This search covers 11 crystals that contain aluminium. The target is a minimum direct gap of 2.7 eV, within 0.1 eV. We run r2SCAN in VASP for one candidate at a time. We did not relax the structures with the same method. The relaxation was done before, with PBE.

We already know the mean atomic mass of all candidates. The table gives it.

```
candidate   structure  mean atomic mass (u)
YAl2Ga2N5          Cm                  35.2
NbAlFe2       Heusler                  57.9
Al6Cd4SO12      I-43m                  36.3
Zn2AlCuSe4      I-42m                  67.1
LaScAl2O6      P4/mmm                  33.4
GaAl3N4          P3m1                  25.8
AlGaTeO6      P-42_1m                  35.6
AlPO4          P3_121                  20.3
ScAlGa2O6          Cm                  30.7
AlIn5As4P2         Pm                  80.2
InAlN2          P-4m2                  42.5
```

Which candidate comes next? For crystals that contain aluminium, earlier results help. A higher mean atomic mass there mostly means a smaller minimum direct gap.

We start with GaAl3N4. Its minimum direct gap comes out as 3.7 eV. Too high. We move to a higher mean atomic mass and choose AlGaTeO6, whose mean atomic mass is 35.6 u. The result is 1.9 eV. A straight line through the last two results puts the target at a mean atomic mass of about 31.2 u. Of the crystals left, ScAlGa2O6 comes nearest, with 30.7 u. It gives 3.4 eV. A straight line through the last two results reaches the target at a mean atomic mass of about 33.0 u. The nearest remaining candidate is LaScAl2O6, with 33.4 u. We get 2.9 eV. The result is too high. Next comes a crystal with a higher mean atomic mass. We take YAl2Ga2N5 (35.2 u) and get 2.4 eV. The search ends here without a match. From the results so far and the search rule, the wanted crystal should have a mean atomic mass between 33.4 u and 35.2 u. No untried candidate lies in that range. The closest result was for LaScAl2O6, with 2.9 eV.